This search varies the pressure for SiGe2C (Pmm2). The target is a lattice parameter a of 3.2232 Å, give or take 0.0060 Å. The calculations use PBEsol in GPAW. We can run at 0, 3, 6, 9 and 12 GPa. No other settings are possible.

The search begins with a run at 3 GPa, which gives 3.3081 Å.

The current value is too high. The next setting follows from physics, because pressure usually shortens the lattice parameters. We choose 6 GPa. It yields 3.2769 Å.

By a linear estimate, the target lies at about 11.2 GPa. The next run is at 12 GPa, the nearest available setting. It yields 3.2198 Å.

This is close enough to the target of 3.2232 Å. The search is complete.